A substitution energy of -1.30 eV, to within 0.20 eV, is sought among 10 selenium-doped crystals. Each candidate in turn is calculated with MACE-MPA-0 in MACE.

Values of the change in volume per atom for all candidates, obtained in earlier calculations, are collected in the table below.

```json
[
  {"candidate": "Hf4C3N", "crystal structure": "Pm-3m", "defect": "Se-doped, cell of 32 atoms", "change in volume (%)": 3.08},
  {"candidate": "AlN", "crystal structure": "wurtzite", "defect": "Se-doped, +0.75% biaxial strain in the (0001) plane, cell of 36 atoms", "change in volume (%)": 2.80},
  {"candidate": "Al2CdS4", "crystal structure": "spinel", "defect": "Se-doped, cell of 28 atoms", "change in volume (%)": 1.02},
  {"candidate": "AlAgO2", "crystal structure": "R-3m", "defect": "Se-doped, cell of 52 atoms", "change in volume (%)": 2.93},
  {"candidate": "Ga3As2P", "crystal structure": "P3m1", "defect": "Se-doped, +0.5% biaxial strain in the (0001) plane, cell of 24 atoms", "change in volume (%)": 0.58},
  {"candidate": "Ge3N4", "crystal structure": "P6_3/m", "defect": "Se-doped, cell of 42 atoms", "change in volume (%)": 0.93},
  {"candidate": "Ga4SnSb2Te", "crystal structure": "I-42m", "defect": "Se-doped, cell of 32 atoms", "change in volume (%)": -1.08},
  {"candidate": "Zr2S", "crystal structure": "CdI2 type", "defect": "Se-doped, cell of 27 atoms", "change in volume (%)": 0.96},
  {"candidate": "BaRuO3", "crystal structure": "R-3m", "defect": "Se-doped, cell of 30 atoms", "change in volume (%)": 5.63},
  {"candidate": "In7Sb2As5", "crystal structure": "C2/m", "defect": "Se-doped, cell of 28 atoms", "change in volume (%)": -1.20}
]
```

Previous work on selenium-doped crystals shows that a larger change in volume per atom usually goes with a higher substitution energy. Within selenium-doped crystals, this serves as a guide when choosing which candidate to calculate.

The first candidate is Se-doped Zr2S, with a substitution energy of 0.85 eV.

The value is too high. A crystal with a smaller change in volume per atom is taken next, Se-doped Ga4SnSb2Te (-1.08 %), and gives -0.17 eV.

Since the result exceeds the target, Se-doped In7Sb2As5 is chosen next for its smaller change in volume per atom of -1.20 %. Its value is -1.17 eV.

This crystal matches the target within the tolerance and is the one sought.